### Searching crystals that contain iron for a chosen net spin moment per atom

Among 10 crystals that contain iron, which has a net spin moment per atom of 0.276 μB? We accept a deviation of 0.040 μB. The net spin moment per atom comes from PBEsol calculations in VASP 6.6.1, one candidate at a time. All crystal structures had been relaxed with PBE before these calculations. From earlier calculations, the candidates have these densities of states near the Fermi level:

| candidate | DOS within 0.2 eV of the Fermi level (states/eV per atom) |
|---|---|
| SrZrFe2O6 (P4/mmm) | 0.53 |
| FePdB2 (Amm2) | 0.41 |
| Fe2Ni5Pt3 (P4/mmm) | 1.16 |
| K2FeCuBr6 (P4/mmm) | 0.59 |
| Fe3Si (Fm-3m) | 0.75 |
| FeCuSe2 (P3m1) | 1.05 |
| MnFeCo3Ni3 (P4mm) | 1.10 |
| Sc3FeC4 (Immm) | 0.39 |
| BaYFeCuO5 (P4mm) | 0.21 |
| FeSb (NiAs type) | 1.02 |

Among crystals that contain iron, those with a higher density of states near the Fermi level mostly have a larger net spin moment per atom, according to earlier results. The search follows this.

The first calculation, for MnFeCo3Ni3, gives a net spin moment per atom of 1.522 μB. That is too high. So we take a crystal with a lower density of states near the Fermi level: Sc3FeC4, at 0.39 states/eV per atom. It gives 0.068 μB. Assuming a straight line through the last two results, the target lies at a density of states near the Fermi level of about 0.49 states/eV per atom. We pick SrZrFe2O6, whose density of states near the Fermi level of 0.53 states/eV per atom is closest, and get 0.534 μB. A straight line through the last two results puts the target at a density of states near the Fermi level of about 0.45 states/eV per atom. The closest remaining candidate is FePdB2, at 0.41 states/eV per atom. It gives 0.361 μB. After four runs, no crystal reached the target of 0.276 μB. The results and the search rule point to a density of states near the Fermi level between 0.39 states/eV per atom and 0.41 states/eV per atom. None of the untried candidates falls there. The closest was FePdB2, with 0.361 μB.